The question is at which strain along [1-100] under uniaxial stress the transverse strain of Si5Ge2SnC4 (P3m1) reaches 0.6 %, within 0.1 %. We answer it with PET-OMat-S calculations in UPET 0.3.1. Only the settings -2.4, -1.2, +1.2 and +2.4 % can be used here, so any value in between has to be judged from these runs.

A first calculation at +2.4 % returns -0.6 %. The current value is too low, and a crystal that is stretched in one direction usually shrinks across it. This points to +1.2 % as the next setting. The run gives -0.3 %. Fitting a straight line to the last two runs gives about -2.4 %. The nearest available setting, -2.4 %, yields 0.6 %. That meets the target within the tolerance, which ends the search after three runs.